Using UPET 0.3.1 with PET-OMat-S+D3(BJ), we calculate the maximum zone-centre phonon frequency without LO shift of 11 crystals that contain mercury, one at a time, looking for a value of 196.0 cm⁻¹ within 6.0 cm⁻¹.

The table below lists the bulk modulus of every candidate, taken from earlier calculations.

| candidate | bulk modulus (GPa) |
|---|---|
| Zn2HgS3 (R3m) | 68.11 |
| CdHg4Te5 (I-4m2) | 40.71 |
| Hg2SeS (P3m1) | 51.34 |
| Mg3HgSe4 (P-43m) | 49.50 |
| ZnHg4Se3S2 (Imm2) | 52.33 |
| HgPbSe2 (P3m1) | 26.86 |
| ZnHgI4 (P-4m2) | 14.62 |
| Hg5TeSe4 (I-4m2) | 45.85 |
| Cd3HgSeS3 (P3m1) | 55.27 |
| Zn3HgSeS3 (R3m) | 66.77 |
| Zn2HgTe2Se (I-4m2) | 48.86 |

Earlier results for crystals that contain mercury show that those with a higher bulk modulus mostly have a higher maximum zone-centre phonon frequency without LO shift, and we use this to guide the choice. First, HgPbSe2 is calculated, giving a maximum zone-centre phonon frequency without LO shift of 168.2 cm⁻¹. Since the value is too low, we try Hg5TeSe4, whose bulk modulus is higher at 45.85 GPa. The result is 161.5 cm⁻¹. The result for Hg5TeSe4 moved away from the target, against the rule of thumb, so the bulk modulus is not all that matters. The search continues. Since the value is too low, we try ZnHg4Se3S2, whose bulk modulus is higher at 52.33 GPa. The result is 293.5 cm⁻¹. A linear estimate from the last two results suggests a bulk modulus of about 47.54 GPa. Among those left, Zn2HgTe2Se is nearest, with 48.86 GPa. Its result is 192.3 cm⁻¹. This crystal meets the requirement, so no further candidates need to be checked.